Finding the share of S replaced by Te that gives TaS2 (single layer) a chosen work function

For TaS2 (single layer), the work function depends on the share of S replaced by Te. The search seeks a work function of 5.46 eV, within 0.10 eV. The calculations use GPAW 26.7.0 with revPBE. Structure relaxation was done earlier, with PBEsol. Runs can be made at 0, 25, 75 and 100 % only.

At 0 %, the first result is 5.81 eV. A result that is too high at an extreme setting leaves settings on one side only. The search therefore continued with 25 %. This run gave 5.27 eV. Neither 0 % nor 25 % gives a result within the tolerance, although the target of 5.46 eV lies between them. They are neighbouring settings. The closer value, 5.27 eV, belongs to 25 %. A straight line between the two results reaches the target at about 16 %.